At what share of Fe replaced by Cr does MnFe5 (P-3m1) reach a distance to the site's neighbours of 2.4468 Å, within 0.0004 Å? To find out, I run calculations with PET-OMat-S in UPET. Runs are possible only at the following settings: 0, 3.33, 6.67 and 20 %.

The first run, at 6.67 %, gives 2.4552 Å. This is above the target. To see how the value responds, I run at 20 % as well and get 2.4554 Å. The last step went the wrong way, so the next run is at 0 %, on the other side. It gives 2.4468 Å. The result is within the tolerance, so no further runs are needed. The search took three runs in total.